The task is to find the biaxial strain in the (001) plane at which the mean nearest-neighbour distance of CsSnI2Br (P4/mmm) reaches 3.2817 Å, within 0.0020 Å. This is answered by calculations with r2SCAN in VASP. The settings for which runs can be made are limited to -1.5, -0.75, 0, +0.75 and +1.5 %. Values between or beyond these cannot be calculated.

At 0 %, the first calculation yields 3.2716 Å.
It is known that stretching a crystal usually moves its atoms apart. As the value so far is too low, the next setting lies on the side this indicates, and the run at +0.75 % gives 3.2811 Å.
The result agrees with the target of 3.2817 Å within the tolerance, so the search is complete after two runs.